We look for the biaxial strain in the (001) plane that brings the effective electron mass of Ba2HfTiO6 (Pmm2) to 1.54 mₑ, with a tolerance of 0.01 mₑ, using PBEsol calculations in VASP 6.6.1. The runs are restricted to -1, -0.5, 0 and +0.5 %, and no other settings can be used.

A first run at −1 % yields 1.77 mₑ. At the extreme setting the value is too high. With no setting further out to try, the search has to continue on the opposite side, and 0 % is the next candidate. Its result is 1.61 mₑ. A straight line through the last two runs reaches the target at about +0.44 %. The nearest available setting is +0.5 %, which gives 1.54 mₑ. The target of 1.54 mₑ is met within the tolerance, and the search ends here.